## Matching a target effective hole mass within a set of crystals that contain phosphorus

The question is which of 11 crystals that contain phosphorus has an effective hole mass of 0.10 mₑ, within 0.02 mₑ. The effective hole mass is calculated for one candidate at a time with LAK in VASP.

For each candidate we already have the band gap from earlier calculations:

```
candidate,band gap (eV)
In5AsP4 (I-4m2),1.07
GaB2PN2 (P3m1),1.50
InP (wurtzite),1.38
Al6P5N (P31m),2.28
Al2InP3 (P3m1),2.02
InP2N3 (Cm),1.16
GaInP2 (P-4m2),1.64
KSn4P3O12 (R3c),4.01
B2PN (P-4m2),1.13
Ga2In3P5 (I-4m2),1.61
Ga4Sb2AsP (P-42m),0.41
```

Earlier results for crystals that contain phosphorus suggest that a larger band gap usually goes with a larger effective hole mass, and we use that to guide the choice. Starting with GaInP2, the calculated effective hole mass is 0.23 mₑ. The value is above the target. A crystal with a smaller band gap is needed, so I took InP (band gap of 1.38 eV), and it gives 0.24 mₑ. InP does not follow the rule of thumb: its result is further from the target. So other factors besides the band gap play a role. Since the result is too high, I moved to a crystal with a smaller band gap, namely InP2N3 (1.16 eV), which gives 0.63 mₑ. The result for InP2N3 moved away from the target, against the rule of thumb, so the band gap is not the only thing that matters here. Since the result is too high, I moved to a crystal with a smaller band gap, namely Ga4Sb2AsP (0.41 eV), which gives 0.09 mₑ. With this result the crystal counts as a match for 0.10 mₑ, and no further candidates need to be checked.